Target: a band gap of 1.444 eV for PtO2 (CdI2 type), within 0.020 eV. Setting: number of layers. Method: PBE+D3(BJ) in VASP. Runs can be done only at 1, 2, 3 and 5 layers, and at no other settings.

First up is 2 layers, giving 1.508 eV. Since the result is above the target and one run cannot show the way, the next run is at 1 layer. It comes out at 1.694 eV. That moved away from the target. Turning to the other side, the run at 5 layers gives 1.375 eV. The results at 2 layers and 5 layers bracket the target. A run at 3 layers, between them, gives 1.433 eV. This result is within tolerance, and the search is done.